The question was which of 12 crystals of space group Fm-3m had a band gap of 2.1 eV, within 0.1 eV. The band gap was calculated for one candidate at a time with vdW-DF in SIESTA 5.4.2.

Before the search, the mean nearest-neighbour distance of every candidate was available from earlier work, and these values were tabulated as follows.

| candidate | mean nearest-neighbour distance (Å) |
|---|---|
| SrMg3 | 3.35 |
| Cs2PdF6 | 2.25 |
| Ca2ZrTiO6 | 2.15 |
| CaMg3 | 3.25 |
| Mg2ZrTiO6 | 2.13 |
| Rb2TeBr6 | 3.02 |
| Ba2HfTiO6 | 2.22 |
| Rb2SiF6 | 2.03 |
| YMg3 | 3.19 |
| Sr2ZrTiO6 | 2.18 |
| Rb2PdBr6 | 2.83 |
| Rb2SnBr6 | 2.95 |

In selecting candidates, I relied on the trend found earlier for crystals of space group Fm-3m: those with a larger mean nearest-neighbour distance mostly showed a smaller band gap.

1. First, Rb2PdBr6 was calculated, with a result of 0.3 eV.
2. This was too low, so a crystal with a smaller mean nearest-neighbour distance was tried next: Cs2PdF6, with a mean nearest-neighbour distance of 2.25 Å. It gave 2.1 eV.

This crystal therefore matched the target of 2.1 eV, and the search was complete after two runs.